**Searching crystals of space group P-1 for a target volume per atom**

In this example we had 10 crystals of space group P-1 and wanted to find one with a volume per atom of 12.8 Å³, within 2.0 Å³. We calculated the volume per atom with PBE in the unnamed code, one candidate at a time. The mean atomic mass of each candidate was known beforehand and is listed below.

```
candidate  mean atomic mass (u)
TiSi                      37.98
Si                        28.09
Ba                       137.33
Sn                       118.71
AlCu                      45.26
I                        126.90
Pd3PtSe8                  95.51
SnO3                      41.68
Hg3H                     150.69
AlGeSbH2                  44.68
```

From earlier results we knew that, for crystals of space group P-1, the volume per atom mostly rose with the mean atomic mass. So when we needed a larger volume per atom, we looked at candidates with a higher mean atomic mass. We began with Hg3H and obtained a volume per atom of 22.4 Å³. Too high. We moved to a crystal with a lower mean atomic mass and chose Sn, at 118.71 u. Its result was 27.6 Å³. With Sn the value went the wrong way, even though the rule of thumb said otherwise. The mean atomic mass was clearly not the only factor. We kept searching. Since the value was too high, the next candidate needed a lower mean atomic mass. We took Pd3PtSe8 (95.51 u), which gave 25.5 Å³. This was too high, so next we chose a crystal with a lower mean atomic mass: AlCu, whose mean atomic mass is 45.26 u. It gave 14.1 Å³. Since this matched the target of 12.8 Å³ closely enough, we had found the crystal we wanted.